The aim was to find the biaxial strain in the (0001) plane at which the strain normal to the plane of Hg2AsI (R3m) came to 0.60 %, within 0.08 %. The runs used PET-MAD-S 1.6 in UPET 0.3.1. Only a fixed set of settings was available for the simulations: -1.6, -0.8, +0.8 and +1.6 %.

A first calculation at −0.8 % yielded 0.42 %. The value so far was too low. Since a crystal that is stretched in a plane usually gets thinner across it, the next run used −1.6 %, which gave 0.84 %. Although 0.60 % fell between the values for −1.6 % and −0.8 %, neither was within the tolerance, and no setting lay between them. −0.8 % was the closer, giving 0.42 %. A straight-line estimate between the pair placed the target at about −1.14 %.